Tuning the band gap of ZrTi2Pb3O9 (Pm) by biaxial strain in the (001) plane

This search concerned the biaxial strain in the (001) plane needed for ZrTi2Pb3O9 (Pm) to reach a band gap of 2.04 eV, within 0.01 eV. The band gap was calculated with PBEsol, using VASP. Runs could be performed only at 0, +1.2, +2.4 and +3.6 %.

The first value obtained, at 0 %, was 2.00 eV.

Since the first run was at the limit of the range and gave too low a value, every remaining candidate lay on one side of it. The following run used +1.2 % and returned 2.04 eV. This was within the tolerance, and the search ended there.